**Search over strain along [001] under uniaxial stress for a target transverse strain of Th3B2C3 (P2/m)**

Calculations with r2SCAN, performed in the unnamed code, were used to establish at which strain along [001] under uniaxial stress the transverse strain of Th3B2C3 (P2/m) came to -0.212 % within a tolerance of 0.040 %. Runs were possible only at the following settings: -2, -1, +1 and +2 %.

At -2 %, the initial calculation yielded 0.394 %. The current value was too high, and because a crystal that is stretched in one direction usually shrinks across it, the search turned to the side this implied. At -1 % the result was 0.192 %.

From a linear estimate based on the last two runs, the target was expected at about +1.0 %. The next run, at +1 %, gave -0.187 %. The value was within the tolerance, so the search concluded after three runs.